The aim is to find, among 9 crystals that contain aluminium, a crystal whose estimated Vickers hardness is 4.78 GPa within 0.09 GPa. We use r2SCAN+rVV10 in VASP 6.6.1 and calculate one candidate at a time.

For each candidate the volume per atom is already known from earlier calculations:

| candidate | volume per atom (Å³) |
|---|---|
| AlGa2SbP2 (P3m1) | 22.802 |
| AlSb (zinc blende) | 29.322 |
| AlGaSbP (Pmm2) | 24.298 |
| InAlSb2 (P-4m2) | 31.887 |
| AlGa2SbAs2 (P3m1) | 24.555 |
| Al2In2AsP3 (Pm) | 23.409 |
| Al2In2SbP3 (Pm) | 24.881 |
| Al3P2N (P3m1) | 16.765 |
| Al3As2P (I-4m2) | 21.916 |

In earlier results for crystals that contain aluminium, a larger volume per atom usually came with a lower estimated Vickers hardness. The search makes use of this.

First we calculate Al2In2AsP3 and obtain 5.98 GPa. We need a lower value, so we choose Al2In2SbP3 with its larger volume per atom of 24.881 Å³. It gives 5.39 GPa. This is too high, so we go to a crystal with a larger volume per atom: AlSb, whose volume per atom is 29.322 Å³. It gives 4.83 GPa. This is the crystal we were after, which ends the search after three runs.